We want the strain normal to the plane of FeCo (Amm2) to be -1.03 %, within 0.20 %, and vary the biaxial strain in the (100) plane to get there. The calculations use PBEsol in VASP 6.6.1. The available settings are -2.4, -1.2, +1.2 and +2.4 %. Runs at other values are not possible.

We start at +2.4 % and obtain -1.80 %.

So far the result is too low. From physics we know that a crystal that is stretched in a plane usually gets thinner across it. Following that, the next run is at +1.2 %, which gives -0.89 %.

That is within tolerance: +1.2 % gives -0.89 %, after two runs in all.